## Selection of a crystal by volume per atom from crystals that contain lead

A volume per atom of 11.69 Å³, to within 0.80 Å³, is the aim of a search among 9 crystals that contain lead. Candidates are calculated one at a time with RPBE in GPAW 26.7.0.

The table below gives the mean atomic mass, which is known beforehand for each candidate.

| candidate | mean atomic mass (u) |
|---|---|
| PbS (rock salt) | 119.6 |
| ZrTiPb2O6 (I4/m) | 64.9 |
| Si6SnPb (R3m) | 61.8 |
| Si4GePb (P3m1) | 65.4 |
| HgPbS2 (P-4m2) | 118.0 |
| Ge2SnPb (P-4m2) | 117.8 |
| PbTe (rock salt) | 167.4 |
| PbF2 (fluorite) | 81.7 |
| Si5PbC6 (P31m) | 35.0 |

Earlier results for crystals that contain lead show that a higher mean atomic mass mostly goes with a larger volume per atom. This is used to guide the choice. As the first candidate, PbTe is calculated, and its volume per atom comes out as 36.56 Å³. As the value is too high, Si6SnPb is calculated next, its mean atomic mass being lower at 61.8 u. The result is 24.87 Å³. The result exceeds the target, and a candidate with a lower mean atomic mass is therefore chosen, namely Si5PbC6 (35.0 u). It yields 11.81 Å³. With this result, the search is concluded. This crystal meets the target.